We look for the biaxial strain in the (0001) plane that brings the mean nearest-neighbour distance of Sb (R-3m) to 2.938 Å, to within 0.002 Å, with PBEsol calculations run in the unnamed code. Runs can be done only at -1, 0, +1 and +2 %.

Starting point: 0 %, giving 2.926 Å. The current result is too low. Because stretching a crystal usually moves its atoms apart, the step goes to +2 %. It gives 2.950 Å. A linear estimate based on the last two runs gives about +1.0 %. The closest setting available is +1 %, with 2.938 Å. The result is close enough to 2.938 Å, and the search ends here.